**Crystals of space group Pm-3m: picking a crystal with the desired maximum instantaneous d-shell moment**

Among 9 crystals of space group Pm-3m, I looked for one with a maximum instantaneous d-shell moment of 3.851 μB to within 0.010 μB, running PBEsol+DMFT in w2dynamics on one candidate after the other. These runs start from structures that had already been relaxed with r2SCAN. DMFT describes the paramagnet at 600 K.

Earlier calculations already provide the maximum lasting d-shell moment of all candidates:

```
candidate	max. lasting moment of a d shell (μB)
TaNb3B4	0.000
ZrV3N4	0.915
Ti3AlC	0.122
Nb15In	0.133
HfV3N4	0.893
TiV3N4	0.619
Mg3FeO4	3.830
Mg3CuO4	0.912
Ti3AlN	0.196
```

For crystals of space group Pm-3m, earlier results link a larger maximum lasting d-shell moment to a larger maximum instantaneous d-shell moment in most cases. This is used to pick the next candidate.

The first candidate is Ti3AlC, with a maximum instantaneous d-shell moment of 1.601 μB. Too low. The next candidate is Mg3FeO4, whose maximum lasting d-shell moment is larger at 3.830 μB, and it gives 3.851 μB. That matches the target within the tolerance, so the search stops with this crystal.